For ZrHfTi2Si4 (Pmmm), the pressure is changed until the lattice parameter a comes to 3.651 Å, within 0.005 Å. Method: PET-OMat-S. Program: UPET 0.3.1. Runs are available only at 0, 5, 10 and 20 GPa.

The first run is at 0 GPa. It gives 3.749 Å.

So far the value is too high. The search moves to 10 GPa because pressure usually shortens the lattice parameters. Result: 3.690 Å.

A linear estimate from the last two runs puts the target at about 16.6 GPa. The next run is at 20 GPa, the nearest setting. Result: 3.653 Å.

This is within the tolerance. The search ends.